## Selecting from crystals that contain nickel by density

We have 10 crystals that contain nickel and want one with a density of 6.7 g/cm³, give or take 0.3 g/cm³. The density is obtained from PBE calculations in GPAW, for one candidate after another.

The candidates and their known mean atomic masses are as follows.

```
candidate	structure	mean atomic mass (u)
HfZn5Ni	P4/mmm	81
Ni2Ir2SiGe	P-6m2	100
NiO	rock salt	37
NiPt2Ge2	Amm2	119
CoNiPtSi6	I4mm	53
NiMo2	fluorite	84
FeNi2	P-6m2	58
MnFeNiPt	Pmmm	91
FeNiGe	P6_3/mmc	62
NiS	NiAs type	45
```

In earlier results for crystals that contain nickel, candidates with a higher mean atomic mass have mostly had a higher density, which points the search in a useful direction.

1. The search begins with FeNi2, which gives 8.6 g/cm³.
2. To bring the value down, we pick NiO, whose mean atomic mass of 37 u is lower. This yields 6.6 g/cm³.

This is the crystal we were looking for, and the search ends here.